Finding a wanted elastic constant C12 among crystals with the wurtzite structure

One candidate at a time, WC runs in GPAW look for a crystal among 12 crystals with the wurtzite structure with an elastic constant C12 of 43.57 GPa, within 1.00 GPa.

Each candidate's volume per atom, taken from earlier calculations:

```
candidate  volume per atom (Å³)
ZnTe                     27.777
BP                       11.575
BeTe                     22.112
AlAs                     22.936
GaAs                     23.010
CdTe                     33.944
GaP                      20.591
AlP                      20.497
InAs                     28.090
MgTe                     33.349
HgTe                     34.657
InP                      25.270
```

The choice is guided by earlier results for crystals with the wurtzite structure: a larger volume per atom has mostly come with a lower elastic constant C12.

Starting with MgTe, the calculated elastic constant C12 is 30.91 GPa. Since the result falls short of the target, the next candidate is chosen with a smaller volume per atom. This is InP, with a volume per atom of 25.270 Å³, and its calculation yields 50.08 GPa. Linear estimate: a volume per atom of about 28.014 Å³. Nearest remaining candidate InAs (28.090 Å³), result 43.13 GPa. The result meets the target of 43.57 GPa, which ends the search with this crystal.